### Determination of the pressure at which AgInTe2 (P-4m2) attains a target density

The pressure at which the density of AgInTe2 (P-4m2) reaches 5.91 g/cm³, within 0.01 g/cm³, was sought by calculations at the PET-MAD-S 1.6 level with UPET 0.3.1. Calculations can be performed only at the following settings: 0, 0.5, 1 and 1.5 GPa.

A first calculation was made at 0 GPa, yielding 5.84 g/cm³. So far the result is too low. It is known that pressure raises the density. Accordingly, 1 GPa is chosen as the next setting, and 5.97 g/cm³ is obtained. According to a straight line through the last two runs, the target lies at about 0.54 GPa. The closest setting available, 0.5 GPa, gave 5.91 g/cm³. The tolerance is met, and the search is concluded with three runs in total.

A record of the runs, in the order in which they were made, is given below.

| pressure (GPa) | density (g/cm³) |
|---|---|
| 0 | 5.84 |
| 1 | 5.97 |
| 0.5 | 5.91 |